## Setting the volume per atom of Pd2PbO3 (Cmmm) by variation of pressure

Using PBEsol in VASP, runs on Pd2PbO3 (Cmmm) are made at several values of pressure until the volume per atom comes to 12.586 Å³, within 0.100 Å³. No settings other than 0, 4, 8 and 12 GPa could be computed in this series.

A first calculation was made at 0 GPa. It gave 14.560 Å³.

It is known that pressure lowers the volume per atom. As the present value is too high, the search moved to 4 GPa, which gave 13.805 Å³.

The last two results, joined by a straight line, indicate roughly 10.5 GPa. At 12 GPa, the closest setting, the result was 12.625 Å³.

The target is reached at 12 GPa, with 12.625 Å³, after three runs.